### Selection of a crystal with a specified Young's modulus from crystals that contain silicon

The search concerned 11 crystals that contain silicon. A Young's modulus of 97 GPa, with a tolerance of 9 GPa, was to be found, and the candidates were calculated one at a time at the GFN1-xTB level with tblite 0.8.0.

For each candidate, the mean nearest-neighbour distance was determined in earlier calculations. These values are listed in the following table.

```
candidate,mean nearest-neighbour distance (Å)
Si5PbC6 (P3m1),1.9417
Si4Ge3C (P-43m),2.2021
Si3PbC4 (P-43m),1.9804
SiGe (Pmc2_1),2.4454
Si5Sn2Pb (Cm),2.4975
SiSn5 (P-3m1),2.7072
TaSi3Ge4 (P-43m),2.4469
Si5Sn (P2/m),2.4275
ZrSi5N8 (F-43m),1.8916
Si2PbN4 (P2_1/m),1.7948
ZrSi5N8 (Pm),1.7740
```

Earlier results for crystals that contain silicon show that those with a larger mean nearest-neighbour distance mostly have a lower Young's modulus. This is used to guide the choice of candidates.

For SiSn5, calculated first, the result was 43 GPa.

A result below the target was obtained, so Si5Sn2Pb was selected, having a smaller mean nearest-neighbour distance of 2.4975 Å. The calculation gave 55 GPa.

Since the last result was too low, a candidate with a smaller mean nearest-neighbour distance was taken. For Si5Sn (2.4275 Å), 99 GPa was obtained.

This crystal is therefore the one that was sought, and the search is ended.